Finding a crystal with a given estimated Vickers hardness among crystals of space group R3m

Using PET-OMat-S in UPET, we look through 10 crystals of space group R3m one by one for an estimated Vickers hardness of 5.81 GPa, within 0.50 GPa.

The mean nearest-neighbour distance of each candidate is already known from earlier calculations and is listed below.

```
candidate   mean nearest-neighbour distance (Å)
In5Sb2As2P                               2.6895
GaIn3SbAs3                               2.6341
Si6SnC                                   2.1648
In2AsP                                   2.6071
In5Sb4As                                 2.8125
AlGa3Sb3P                                2.5394
GaIn6As6P                                2.6238
Al5B2N7                                  1.7543
Al5Sb2P3                                 2.4434
Al5Ga2N7                                 1.9108
```

For crystals of space group R3m, previous results suggest that the estimated Vickers hardness is usually lower when the mean nearest-neighbour distance is larger. This steers the search. Starting with GaIn6As6P, the result is 4.08 GPa. The value falls short of the target, which points to a smaller mean nearest-neighbour distance. The next candidate is AlGa3Sb3P, with 2.5394 Å, giving 4.65 GPa. The linear estimate from the last two results is a mean nearest-neighbour distance of about 2.3676 Å. The closest remaining candidate is Al5Sb2P3, at 2.4434 Å, which gives 5.17 GPa. The result is too low. Choosing a smaller mean nearest-neighbour distance, we take Al5Ga2N7, whose mean nearest-neighbour distance is 1.9108 Å, and get 17.88 GPa. Too high, then, so we look for a larger mean nearest-neighbour distance and pick Si6SnC (2.1648 Å). The result is 7.73 GPa. Across five runs, nothing turned up. The results and the search rule together point to a mean nearest-neighbour distance somewhere between 2.1648 Å and 2.4434 Å, and no remaining candidate has a value there. Of those calculated, Al5Sb2P3 came closest, with 5.17 GPa.